We sought the strain along [010] under uniaxial stress at which the band gap of Si5Ge6Sn (Pmm2) reaches 0.156 eV, within 0.005 eV. The band gap was calculated with LDA in CP2K 2026.2. Only -1.5, -0.75, 0 and +0.75 % are available as settings for the runs.

The first run, at 0 %, gives 0.203 eV. Too high. The next run, at +0.75 %, shows which way to go: it gives 0.157 eV. The search stops here, since the result matches 0.156 eV within the tolerance.